We look for a crystal with a mean nearest-neighbour distance of 2.6257 Å, allowing 0.0300 Å, among 12 crystals of space group Pmm2. One candidate at a time is calculated with MACE-MPA-0 in MACE 0.3.16. The following table gives the known mean atomic mass of every candidate.

| candidate | mean atomic mass (u) |
|---|---|
| GaIn5N6 | 60.66 |
| KInSO | 50.49 |
| MnNi6Pt | 75.27 |
| HfTi2SiO8 | 35.86 |
| LiAgGeO3 | 39.24 |
| FeCo2Ni4Ag | 64.54 |
| AuSn2BiO6 | 73.94 |
| CrWN2 | 65.96 |
| AlGa2InSbAs3 | 78.47 |
| CsGaSO | 62.67 |
| TiNbN2 | 42.20 |
| ZrTa3Si4 | 93.30 |

To choose among the candidates, we use what earlier results for crystals of space group Pmm2 show: a higher mean atomic mass mostly comes with a larger mean nearest-neighbour distance.

First calculated is CsGaSO, and the result is 2.2907 Å. The result falls short, and the next choice is ZrTa3Si4, whose mean atomic mass of 93.30 u is higher. It yields 2.6124 Å. This crystal is the one that was looked for, so the search ends here.